We want the pressure at which the Fermi velocity of TiCu (WC type) reaches 3.040 ×10⁵ m/s, within 0.008 ×10⁵ m/s. r2SCAN calculations in GPAW 26.7.0 answer this. Only a fixed set of settings is available: 0, 1.5, 3 and 4.5 GPa.

The first run, at 0 GPa, gives 2.890 ×10⁵ m/s.

With the first run placed at the extreme end of the range and its result too low, the search could only move in one direction. 3 GPa was therefore tried next, giving 2.995 ×10⁵ m/s.

We draw a straight line through the last two results. It hits the target near 4.3 GPa. We run at 4.5 GPa, the closest setting, and get 3.045 ×10⁵ m/s.

This is close enough. We end the search here.